The mean nearest-neighbour distance of crystals of space group R-3m that contain sulfur: looking for a match

We search 13 crystals of space group R-3m that contain sulfur for a mean nearest-neighbour distance of 2.6167 Å, allowing 0.0200 Å either way. One candidate at a time, the mean nearest-neighbour distance is calculated with rev-vdW-DF2 in VASP.

We already know the mean atomic mass of all candidates, as the following table shows.

\begin{tabular}{lr}
\hline
candidate & mean atomic mass (u) \\
\hline
HfS2 & 81 \\
NbSeS & 68 \\
Bi2Sb2S3 & 108 \\
NaBiS2 & 74 \\
GeBi2Te2S2 & 116 \\
NbS2 & 52 \\
Sn2SeS3 & 69 \\
Ge2SeS & 64 \\
Pb4Bi2Te2S5 & 128 \\
Sc2Te2S & 75 \\
Bi2Te2S & 141 \\
NaSbS2 & 52 \\
In2S3 & 65 \\
\hline
\end{tabular}

Earlier results show that, for crystals of space group R-3m that contain sulfur, the mean nearest-neighbour distance is mostly larger where the mean atomic mass is higher. This is the rule we use to pick candidates.

We begin with Bi2Sb2S3, which gives 2.8390 Å. The result is above the target. We therefore move to a lower mean atomic mass and try Sn2SeS3 (69 u), which gives 2.6182 Å. This crystal matches the target of 2.6167 Å, so the search ends after two runs.